### Which of the crystals that contain silicon has the wanted effective hole mass

The task is to find which of 9 crystals that contain silicon has an effective hole mass of 1.186 mₑ, to within 0.050 mₑ. We work through the candidates one by one. The calculations use PBEsol in the unnamed code.

Earlier calculations give the band gap for each candidate. They are listed in the table below.

| candidate | structure | band gap (eV) |
|---|---|---|
| Al3Si5N9O | Pbcm | 1.258 |
| Si3Ge5Sn2 | C2 | 0.422 |
| Li2ZnSiSe2S2 | C2 | 2.156 |
| Si6GeSn3C2 | P3 | 0.503 |
| HfSiO4 | Cmmm | 1.768 |
| SiGeSn2O8 | P-1 | 1.560 |
| Zn2SiO4 | Pbam | 2.351 |
| Mg2TiSiO6 | R3 | 3.483 |
| Zr2Si3GeO12 | P2 | 4.270 |

For crystals that contain silicon, earlier results show that the band gap and the effective hole mass mostly rise together. So a larger band gap points to a larger effective hole mass. I chose candidates with this in mind.

We start with Mg2TiSiO6. The result is 1.704 mₑ. This is too high. So we pick a crystal with a smaller band gap: Zn2SiO4, with 2.351 eV. It gives 1.176 mₑ. That matches the target of 1.186 mₑ within the tolerance. The search ends with this crystal.